Which of 13 crystals of space group Ibam reaches a band gap of 1.9 eV within 0.1 eV? I address this with PBEsol calculations in VASP 6.6.1, one candidate after another.

Below, the candidates are listed with their mean atomic mass, which is already known.

| candidate | mean atomic mass (u) |
|---|---|
| Ba2HgBi2 | 179 |
| Li2Tl2SnS4 | 74 |
| La2NCl3 | 66 |
| K2MnS2 | 39 |
| Sr2HgBi2 | 159 |
| LiAg3S2 | 66 |
| Na3AgS2 | 40 |
| ZnSiO3 | 28 |
| LiAg3O2 | 60 |
| Cs2MnS2 | 77 |
| Li3AuS2 | 47 |
| Rb2CoSe2 | 78 |
| Cs2MnSe2 | 96 |

Earlier results for crystals of space group Ibam show that those with a higher mean atomic mass mostly have a smaller band gap. I use this trend to guide the choice of the next candidate.

1. A first calculation for Na3AgS2 yields 2.2 eV.
2. The result exceeds the target. I therefore choose LiAg3O2, whose mean atomic mass is higher at 60 u, and obtain 0.8 eV.
3. From a linear estimate based on the last two results, I expect the target near a mean atomic mass of 44 u. The nearest remaining candidate is Li3AuS2, at 47 u, which yields 1.9 eV.

This crystal matches the target of 1.9 eV within the tolerance, so it is the one I was looking for. The search took three runs.